How strain along [010] under uniaxial stress controls the minimum direct gap of ScInN2 (Cm)

For ScInN2 (Cm), the minimum direct gap depends on strain along [010] under uniaxial stress. Which value gives 1.35 eV, within 0.01 eV? PBE calculations in GPAW decide. The choice of settings is fixed. Calculations can be done at -2.25, -1.5, -0.75 and 0 %, and at no other values.

The search begins at 0 %, with a result of 1.48 eV. Because the first run sat at the end of the range and came out too high, only one side can be searched. −1.5 % is tried next. It yields 1.40 eV. The linear estimate from the last two runs is −2.44 %. Nearest to that is −2.25 %, which gives 1.35 eV. That is close enough to 1.35 eV. The search stops after three runs.

For reference, every run is listed below in sequence.

| strain (%) | minimum direct gap (eV) |
|---|---|
| 0 | 1.48 |
| −1.5 | 1.40 |
| −2.25 | 1.35 |